Search over pressure for a prescribed density of LuCrO3 (Pnma)

At which pressure does the density of LuCrO3 (Pnma) come to 8.86 g/cm³ within 0.02 g/cm³? This was determined from a series of PET-OMat-S+D3(BJ) calculations performed with UPET. Runs are available at 0, 3, 6 and 9 GPa and at no other settings.

The initial setting of 0 GPa results in 8.50 g/cm³.

Given that pressure raises the density, and that the value found so far is too low, the search continues at 3 GPa. The result there is 8.63 g/cm³.

A straight line through the last two runs reaches the target at about 8.3 GPa. The nearest available setting is 9 GPa, which gives 8.87 g/cm³.

This meets the target within the tolerance, and the search is therefore complete.